### Finding the pressure that gives BaCaTi2O6 (P4/mmm) a chosen mean nearest-neighbour distance

Our task is to find the pressure for which the mean nearest-neighbour distance of BaCaTi2O6 (P4/mmm) comes to 2.079 Å, allowing a deviation of 0.002 Å. The calculations are done with r2SCAN in VASP. Runs were not possible at arbitrary settings. We could use 0, 4, 8 and 12 GPa and no others.

At 0 GPa, the starting point, the calculation yields 2.107 Å.

The result so far is too high. Since pressure usually brings the atoms closer together, the next setting should lie on the side that corrects this, so we ran 4 GPa, which gave 2.093 Å.

A linear estimate from the last two runs puts the target at roughly 8.0 GPa. The nearest setting available is 8 GPa, and the run there yields 2.080 Å.

That is close enough to the target of 2.079 Å, and no further runs were needed. In total the search took three runs.